Tuning the density of K2TeBrF6 (Fm-3m) through the pressure

Using r2SCAN in GPAW, we seek the pressure for which the density of K2TeBrF6 (Fm-3m) comes to 3.078 g/cm³, allowing a tolerance of 0.020 g/cm³. Runs were possible at 0, 1, 2, 3 and 4 GPa and at no other settings, which limits the question to these points.

The first run, at 1 GPa, gives 2.947 g/cm³. The value so far was too low. Because pressure raises the density, the next run used 2 GPa, which gave 3.077 g/cm³. This lies within the tolerance, so the search ends here.